We are looking for a crystal with a mean nearest-neighbour distance of 2.69 Å, give or take 0.03 Å, among 9 crystals that contain iron. Each candidate is calculated in turn with PBE, using VASP.

The mean atomic mass is available for all the candidates, as follows.

| candidate | mean atomic mass (u) |
|---|---|
| Fe2Co3Au3 (Pmmm) | 110 |
| AlFeCo2 (P4/mmm) | 50 |
| Fe2Ni3Pd2Pt (Pmm2) | 87 |
| MgFeS2O8 (Amm2) | 23 |
| CaFeCoSb2 (I-4m2) | 80 |
| AlFe3C (Pm-3m) | 41 |
| MnFe4Pd2Pt (Pmmm) | 86 |
| FeCo2Pt3 (Pmmm) | 126 |
| FeNi2Cu (P2/m) | 59 |

As a guide: in earlier results for crystals that contain iron, a higher mean atomic mass usually came with a larger mean nearest-neighbour distance. A first run on Fe2Co3Au3 returns a mean nearest-neighbour distance of 2.62 Å. Since that is too low, FeCo2Pt3 is run next for its higher mean atomic mass (126 u). It gives 2.67 Å. That matches the target of 2.69 Å. Search closed after two runs.